At which pressure does the lattice parameter a of Na6GeS (P-6m2) reach 4.9009 Å, within 0.0100 Å? Calculations with PBE in SIESTA answer the question. Calculations are available only at 0, 1, 2 and 4 GPa.

The calculation at 0 GPa, the first in the series, gives 5.1582 Å. The value found up to this point is too high. Pressure usually shortens the lattice parameters, so the search moves to 1 GPa, where the result is 5.0778 Å. On a straight line through the last two runs, the target falls at roughly 3.2 GPa. The next run is therefore at 4 GPa, which gives 4.9073 Å. Since the value is now within the tolerance, no further runs are needed. The search took three runs in all.